For Mg2SiSnN4 (I-4), the biaxial strain in the (001) plane is to be found at which the mean nearest-neighbour distance comes to 1.8773 Å ± 0.0006 Å. Each setting is calculated with PBEsol in VASP. The possible settings for a run are limited to -3, -2, -1 and 0 %, so the answer has to be found among these values.

We begin at 0 %, which yields 1.8849 Å.
The present result is too high, and stretching a crystal usually moves its atoms apart. This points to −1 % as the next setting. There the value comes out at 1.8812 Å.
A straight line through the last two runs reaches the target at about −2.1 %. The nearest available setting is −2 %, which gives 1.8774 Å.
With this the target of 1.8773 Å is met within the tolerance, and the search is complete.

For reference, every run from the steps above is collected here in the order it was made.

```
strain (%),mean nearest-neighbour distance (Å)
0,1.8849
-1,1.8812
-2,1.8774
```